Sought here is a crystal among 14 crystals that contain magnesium with a band gap of 1.4 eV, within 0.2 eV. Values come from PBEsol+D3 in GPAW, one candidate at a time. Before the calculations, each structure was relaxed with r2SCAN.

Known values of mean atomic mass for the candidates are as follows.

| candidate | structure | mean atomic mass (u) |
|---|---|---|
| Sr2MgSn2O7 | P-42_1m | 46 |
| MgSiO3 | R-3 | 20 |
| MgZnS2 | R3m | 38 |
| MgZn5Se6 | Pmm2 | 69 |
| MgCdSiGeO6 | R3 | 33 |
| MgCd2Te2Se | P3m1 | 97 |
| LaLuMgO4 | I4mm | 57 |
| Mg2GaTl | F-43m | 81 |
| MgO | rock salt | 20 |
| MgZnCdTeSe2 | Cmc2_1 | 81 |
| MgTe | wurtzite | 76 |
| MgZn5Te6 | Pmm2 | 93 |
| Sr2MgSi2O7 | P-42_1m | 31 |
| MgCd5Te4Se2 | P3m1 | 105 |

Guiding the choice is a trend from earlier results for crystals that contain magnesium: those with a higher mean atomic mass mostly have a smaller band gap.

First up: MgTe, with a band gap of 2.4 eV. With the value too high, MgZn5Te6 is tried next for its higher mean atomic mass of 93 u. Result: 1.3 eV. This crystal is the one sought, matching 1.4 eV. The search ends after two runs.